Using MACE-MPA-0 in MACE 0.3.16, we search for the strain along [001] under uniaxial stress that gives Fe2CoPt (Amm2) a volume per atom of 12.855 Å³, within a tolerance of 0.009 Å³. Keep in mind that the runs are limited to -1.5, 0, +1.5 and +3 %.

We start at 0 % and get 12.905 Å³.

So far the result is too high. We know that stretching a crystal usually gives it more volume. That points us to -1.5 %, and this run gives 12.852 Å³.

That meets the target, so we stop after two runs.